Which of 11 crystals that contain zinc has a formation energy of -0.4912 eV/atom, within a tolerance of 0.0900 eV/atom? To answer this, the formation energy is computed for each candidate in turn with AM05 in SIESTA. Previous calculations have established the mean nearest-neighbour distance of each candidate, and these values are summarized in the table.

```
candidate,structure,mean nearest-neighbour distance (Å)
Y2Zn17,R-3m,2.55
LaZnSn,Ima2,2.82
ZnHgPbSe3,P3m1,2.62
ZnBeO2,P3m1,1.73
Ca3ZnF8,Cmmm,2.26
Mg3ZnO4,R-3m,2.12
ZnTe,P6_3mc,2.63
RbZn2BCl2O3,R32,1.92
Zn3Cd2O5,Imm2,2.02
ZnCd3Se4,Amm2,2.54
Zn2CdS3,P3m1,2.37
```

For crystals that contain zinc, the mean nearest-neighbour distance and the formation energy have been found to rise together in most cases, which informs the selection of the next candidate.

The search begins with Zn2CdS3, for which the calculation gives -0.6201 eV/atom. This result is too low, so a crystal with a larger mean nearest-neighbour distance is taken next: ZnCd3Se4, whose mean nearest-neighbour distance is 2.54 Å. It gives -0.5314 eV/atom. This crystal is therefore the one sought, and the search concludes.